To find which of 12 crystals that contain molybdenum comes within 0.2 Å³ of a volume per atom of 12.6 Å³, I ran PBEsol in VASP for one candidate at a time.

The mean atomic mass of each candidate is already known and is listed below.

| candidate | structure | mean atomic mass (u) |
|---|---|---|
| Ti3Rh2Mo | P4/mmm | 74.2 |
| CaMoO3 | Cmcm | 36.8 |
| Li4V2WMoO8 | P-1 | 33.6 |
| CaMoPb2O6 | Fm-3m | 64.6 |
| ZrMoO5 | Pm | 38.2 |
| Nb2MoCN2 | I4/mmm | 53.6 |
| TiCo4Mo | Pmma | 63.3 |
| TaMoC2 | P4/mmm | 75.2 |
| Hf2WMoO10 | Pm | 56.9 |
| PtMo | WC type | 145.5 |
| WMo2 | I4/mmm | 125.2 |
| TaNb2Co7Mo3 | R3m | 82.1 |

Earlier results for crystals that contain molybdenum show that those with a higher mean atomic mass mostly have a larger volume per atom. I used this to choose the candidates.

PtMo comes first. The calculation gives 15.0 Å³.

That is too high, so the next candidate has a lower mean atomic mass: WMo2, at 125.2 u. It gives 15.5 Å³.

Against the rule of thumb, WMo2 moved the value away from the target. The mean atomic mass evidently does not decide alone. I continued from there. Since the value is too high, the next choice is TaNb2Co7Mo3, whose mean atomic mass is lower at 82.1 u. The result is 12.7 Å³.

This is the crystal in question. The search is finished after three runs.